For Al3InAs4 (P2/m) we search for the pressure that gives a lattice parameter c of 6.583 Å within 0.009 Å. Each run is an r2SCAN calculation in VASP. Only 0, 2.5, 5 and 7.5 GPa are available as settings for a run.

A first calculation at 0 GPa yields 6.643 Å. Our last value was too high, and since pressure usually shortens the lattice parameters, we know where to look next. The run at 5 GPa gives 6.522 Å. The linear estimate from the two latest results is about 2.5 GPa. At 2.5 GPa, the nearest available setting, the result is 6.578 Å. That is within the tolerance, so the search ends here.

The runs described above are listed below in the order in which they were made.

| pressure (GPa) | c (Å) |
|---|---|
| 0 | 6.643 |
| 5 | 6.522 |
| 2.5 | 6.578 |